Selecting from crystals of four elements by target Debye temperature

The aim is to find, among 11 crystals of four elements, one with a Debye temperature of 366 K, to within 20 K. The Debye temperature is calculated with PET-OMAD-S in UPET, one candidate at a time. Below is the volume per atom of each candidate, taken from earlier calculations.

| candidate | volume per atom (Å³) |
|---|---|
| Mg2Cd2HgTe5 (R3m) | 33.9 |
| HfTiW2O8 (Pmma) | 11.3 |
| MgZn3Hg2Se6 (Cm) | 25.0 |
| TaNbMo2As8 (Cm) | 17.1 |
| Hf2TaVC2 (Cm) | 14.0 |
| Na2MgZnAs2 (P-4m2) | 21.2 |
| Nb3VFe4Sb4 (P-43m) | 16.7 |
| ScAl2InN4 (P4mm) | 10.3 |
| GaIn2Sb2As (Imm2) | 30.3 |
| Si2Ge3SnN8 (Pm) | 12.2 |
| YSc2In2N5 (Cmcm) | 12.4 |

Earlier results for crystals of four elements show that those with a larger volume per atom mostly have a lower Debye temperature, which guides the choice.

The search starts with MgZn3Hg2Se6, which gives 192 K.

That is too low. The next candidate has a smaller volume per atom: Nb3VFe4Sb4 (16.7 Å³), which gives 360 K.

The search ends with this crystal, which meets the target after two runs.